Among 10 crystals of space group P4/mmm that contain oxygen, the one sought has a density of 6.82 g/cm³, allowing 0.10 g/cm³. Its density is obtained candidate by candidate with PBEsol in GPAW. Known values of mean atomic mass for all candidates are listed below.

| candidate | mean atomic mass (u) |
|---|---|
| CaFeO2 | 32.0 |
| TaHO2 | 53.5 |
| Sr2SO | 55.8 |
| Sr3ZrTi2O9 | 39.6 |
| BaSrZrHfO6 | 59.1 |
| Ba2TaFeO6 | 60.7 |
| Ba2MnHgO4 | 74.3 |
| BiVO4 | 54.0 |
| Na2TaNbO6 | 41.6 |
| ScAlIn2O6 | 39.8 |

For crystals of space group P4/mmm that contain oxygen, earlier results show that the density is mostly higher where the mean atomic mass is higher. This rule guides which candidate comes next. A first calculation, for ScAlIn2O6, yields 5.82 g/cm³. Since the result falls short of the target, TaHO2 follows, its mean atomic mass being higher at 53.5 u. The result is 6.28 g/cm³. Joining the two latest results by a straight line points to a mean atomic mass of roughly 69.6 u. Ba2MnHgO4, with 74.3 u, is nearest among those left and yields 6.84 g/cm³. This crystal matches the target of 6.82 g/cm³ and is the one that was looked for. The search ends after three runs.